### Screening films that contain iron by maximum atomic spin moment

Task: find, among 8 films that contain iron, a crystal whose maximum atomic spin moment is 3.417 μB (tolerance 0.020 μB). Method: HSE06, program: unnamed code, one candidate per run. The geometries come from an earlier relaxation with r2SCAN. The following table lists the density of states near the Fermi level of each candidate, known from earlier calculations.

| candidate | crystal structure | film | DOS within 0.2 eV of the Fermi level (states/eV per atom) |
|---|---|---|---|
| Al5Fe3(110) | P4/mmm | 4.1 Å | 0.256 |
| Al3Fe4(001) | I4/mmm | 9.8 Å | 0.277 |
| FeSn(10-11) | P6/mmm | 11.5 Å | 0.349 |
| Fe3Pt(311) | Cu3Au type | 5.5 Å | 0.266 |
| GaFe3(311) | Cu3Au type | 5.4 Å | 0.298 |
| Fe2Co3Ge(10-10) | P-3m1 | 6.9 Å | 0.182 |
| Sr2FeCuSO3(100) | P4/nmm | 3.8 Å | 0.173 |
| FeCo4Ni4(001) | I4/mmm | 6.9 Å | 0.189 |

The choice is guided by earlier results for films that contain iron: in these, a higher density of states near the Fermi level mostly comes with a smaller maximum atomic spin moment.

We start with FeCo4Ni4(001). The result is 3.368 μB. The last result is too low, so the next candidate has a lower density of states near the Fermi level: Fe2Co3Ge(10-10), with 0.182 states/eV per atom. It gives 3.416 μB. This crystal meets the target 3.417 μB within the tolerance, so it is the one sought. The search ends after two runs.